## Crystals of two elements with a chosen minimum direct gap

The aim is to find, among 8 crystals of two elements, a crystal whose minimum direct gap is 2.2 eV, to within 0.1 eV. Candidates are calculated one after the other using rSCAN in VASP. All calculations start from structures that had already been relaxed with HSE06+D3. For every candidate, the mean atomic mass is known in advance. Here it is:

```
candidate    mean atomic mass (u)
SiI3 (R-3)                 102.20
Te2C (Pa-3)                 89.07
MoS2 (R3m)                  53.36
CO2 (Pa-3)                  14.67
CS2 (Pa-3)                  25.38
Se2C (Pa-3)                 56.65
SnI3 (R-3)                 124.85
RuO4 (C2/c)                 33.01
```

In earlier results for crystals of two elements, the ones with a higher mean atomic mass mostly had a smaller minimum direct gap. This serves as a guide for the search. The first crystal calculated is CO2. Its minimum direct gap is 7.4 eV. Since the result is above the target, a crystal with a higher mean atomic mass comes next. SnI3, at 124.85 u, gives 2.2 eV. That is close enough to 2.2 eV, which makes this the crystal the search was after.